## Reaching a target lattice parameter a in CaS (rock salt) by adjusting the share of S replaced by O

The target is a lattice parameter a of 5.72 Å for CaS (rock salt), with a tolerance of 0.04 Å. Runs with PBE in VASP are made at different values of the share of S replaced by O until it is met. The accessible settings are limited to 0, 25, 50, 75 and 100 %.

Starting at 100 %, the calculation returns 4.83 Å. The first run used an extreme setting, and its value was too low. Only settings on one side therefore remain. The next run uses 75 %. It gives 5.12 Å. A linear estimate from the last two results points to about 23 %. The closest setting that can be used is 25 %. It yields 5.55 Å. A straight line through the last two runs reaches the target at about 5 %. The nearest available setting is 0 %, which gives 5.71 Å. The target of 5.72 Å is thus met within the tolerance. The search ends after four runs.